Target: a maximum zone-centre phonon frequency without LO shift of 702.6 cm⁻¹ ± 3.0 cm⁻¹ for Ba2LaSbO6 (R-3). Setting varied: biaxial strain in the (0001) plane. Method: PET-OMat-S, run in UPET. Only the settings -2, -1, 0, +1 and +2 % are available for runs.

The first run, at 0 %, gives 678.6 cm⁻¹. This is too low, and one run does not show which way to go. A second run at +1 % gives 664.8 cm⁻¹.

A linear estimate from the last two runs gives about −1.7 %. The next run uses the nearest setting, −2 %, and gives 704.0 cm⁻¹. This lies within the tolerance of the target, so no further run is needed. Total: three runs.